The question: which of 11 crystals of space group P3m1 has a volume per atom of 24.07 Å³, within 0.80 Å³? The volume per atom is calculated with r2SCAN in VASP, for one candidate at a time.

The mean atomic mass is already known for every candidate. It is listed below.

| candidate | mean atomic mass (u) |
|---|---|
| GeSnCO | 54.8 |
| TaNb4CrN6 | 57.4 |
| GaInSbN | 80.1 |
| In8P7N | 71.8 |
| Al2GaAsP2 | 43.4 |
| Co3Ni4Cu3 | 60.2 |
| Ga3InP4 | 56.0 |
| KNaPb7 | 168.1 |
| Al2AsN | 35.7 |
| HfTiCN | 63.1 |
| AgSbSe2 | 96.9 |

Earlier work on crystals of space group P3m1 helps here. In those crystals, the volume per atom mostly rises as the mean atomic mass rises. So we pick candidates accordingly.

Start with Al2GaAsP2. The calculated volume per atom is 21.18 Å³. The value falls short. We choose Ga3InP4 next, since its mean atomic mass, 56.0 u, is higher. It gives 21.55 Å³. A higher mean atomic mass should bring the value up. So we try In8P7N, at 71.8 u. The result is 24.22 Å³. This is the crystal we were looking for.